We want to find the strain along [0001] under uniaxial stress at which Mg2ZnO3 (P-3m1) has a minimum direct gap of 5.45 eV, give or take 0.01 eV. To find it, we run G0W0@PBE in VASP. We took the structures as relaxed with r2SCAN and then ran the calculations on them. We can only run the calculation at a fixed set of settings, namely -1.6, -0.8, 0, +0.8 and +1.6 %.

So first we try +1.6 %. That gives 5.17 eV. So the opening run was at the edge of the range, and it gave too low a value. There is no room to go further out, which means every remaining candidate is on one side. We take 0 % next and get 5.32 eV.

Using a straight line through the two latest runs, we'd expect the target at about -1.39 %. We run the nearest setting, -1.6 %, and get 5.45 eV. That meets the target of 5.45 eV within the tolerance. The search took three runs in total.